Which of the crystals of space group I-4m2 has the volume per atom we want

Among 12 crystals of space group I-4m2, I searched for one with a volume per atom of 37.7 Å³, within 0.9 Å³. The calculations used PW91 in VASP 6.6.1, one candidate per run.

Each candidate's mean atomic mass is already available. I list them below.

```
candidate  mean atomic mass (u)
GeBi2Te4                    143
TiWC                         81
TiMoC                        52
AlGa2As3                     65
LaYV2O8                      38
AlGa2Sb3                     89
Ge4Pb                       100
AlB2N3                       15
AlB2As3                      46
Sc2GeTe4                     96
GeSb2Te4                    118
PbBi2Te4                    162
```

The choice was guided by earlier results for crystals of space group I-4m2. In those, a higher mean atomic mass mostly came with a larger volume per atom. I started with AlB2N3, which gives 7.4 Å³. Too low, so I picked PbBi2Te4, whose mean atomic mass is higher at 162 u. Its result is 37.2 Å³. This is the one. The search among the crystals stops here.